## Which of the crystals that contain gallium has the formation energy we need

I went looking among 8 crystals that contain gallium for one with a formation energy of -2.8893 eV/atom (tolerance 0.0900 eV/atom), running the unnamed code with r2SCAN on one candidate after another.

These are the candidates, each with its known mean atomic mass:

```
candidate	structure	mean atomic mass (u)
Ga7As5P2	R3m	66.0
Sc2GaB3Sb6	P3m1	76.9
Ga4SiSnO10	Amm2	36.6
Ga2InAsN2	P3m1	59.5
ScGaO3	R-3c	32.5
AlGa10InAs2P10	P1	54.1
Al2GaIn	Pm	59.6
Sc2GaCo	P4/mmm	54.6
```

From what we already know about crystals that contain gallium, a higher formation energy usually comes with a higher mean atomic mass. That guided the next pick.

I began with Ga2InAsN2 and found a formation energy of -0.1404 eV/atom. That was too high. I tried ScGaO3 next, with a mean atomic mass of 32.5 u, which is lower, and found -2.8362 eV/atom. That makes this the crystal I was after, matching -2.8893 eV/atom closely enough.